## Finding a target longitudinal speed of sound among crystals with the rock-salt structure

Which of 10 crystals with the rock-salt structure has a longitudinal speed of sound of 3.09 km/s, within 0.20 km/s? The longitudinal speed of sound is calculated for one candidate at a time, with PBE in Quantum ESPRESSO.

The table lists the known mean atomic mass of each candidate:

| candidate | mean atomic mass (u) |
|---|---|
| MgTe | 75.95 |
| YS | 60.48 |
| ZrN | 52.62 |
| CdTe | 120.00 |
| HfN | 96.25 |
| LiCl | 21.20 |
| VC | 31.48 |
| ScP | 37.97 |
| TiN | 30.94 |
| TiAs | 61.39 |

The choice is guided by earlier results. In crystals with the rock-salt structure, a higher mean atomic mass mostly comes with a lower longitudinal speed of sound.

The first candidate is TiN. Its longitudinal speed of sound comes out at 9.88 km/s. Above target, so the search turns to a higher mean atomic mass. CdTe has 120.00 u and gives 3.23 km/s. The result matches 3.09 km/s within the tolerance. The search among the crystals stops here.